Exercise: which of 16 crystals that contain yttrium has a formation energy of −1.942 eV/atom, within 0.100 eV/atom? The formation energy is calculated with PBEsol in the unnamed code, one candidate at a time. The table lists the known mean atomic mass of each candidate.

| candidate | mean atomic mass (u) |
|---|---|
| Y2AlRe2Sb (Amm2) | 116 |
| YCu2Si2 (I4/mmm) | 54 |
| YScGaInN4 (R-3m) | 47 |
| YSc4N5 (R-3m) | 34 |
| LuYSc8Ga2N12 (C2/m) | 39 |
| Lu4Y2O9 (R3) | 68 |
| Y2TiCoO6 (Fm-3m) | 38 |
| LaYSe3 (Pnma) | 93 |
| LaYV2O8 (I-4) | 38 |
| GdY5 (Amm2) | 100 |
| Y2Al2InN5 (R3m) | 42 |
| YV2GaO8 (I-4) | 32 |
| YScSb (P4/nmm) | 85 |
| SrY2CoO5 (Immm) | 45 |
| YGaO3 (P6_3cm) | 41 |
| YTiGe (P4/nmm) | 70 |

Earlier results for crystals that contain yttrium show that those with a higher mean atomic mass mostly have a higher formation energy. We use this to choose the next candidate. The first candidate is LaYV2O8. Its formation energy comes out as −3.055 eV/atom. Too low. We move to a higher mean atomic mass and choose Lu4Y2O9 (68 u). This gives −3.563 eV/atom. For Lu4Y2O9 the value moved the wrong way. The rule of thumb fails here. The mean atomic mass alone does not decide the result. We continue. We are too low. A crystal with a higher mean atomic mass should help. Y2AlRe2Sb has 116 u and gives −0.264 eV/atom. Draw a straight line through the last two points. It meets the target near a mean atomic mass of 92 u. The closest remaining candidate is LaYSe3 (93 u). The result is −1.951 eV/atom. This crystal is the one we were looking for.